The question addressed was at which biaxial strain in the (111) plane the volume per atom of AlNi (CsCl type) attains 12.40 Å³, within 0.04 Å³. It was answered by PBE calculations performed with CP2K 2026.2. For this search, computations are limited to the settings 0, +1.5, +3 and +4.5 %.

Initially, +3 % was used, and 12.70 Å³ was obtained. A value that is too high has been obtained up to this point. Since stretching a crystal usually gives it more volume, the setting +1.5 % is selected next, and the result is 12.40 Å³. The tolerance is met, and the search is concluded with two runs in total.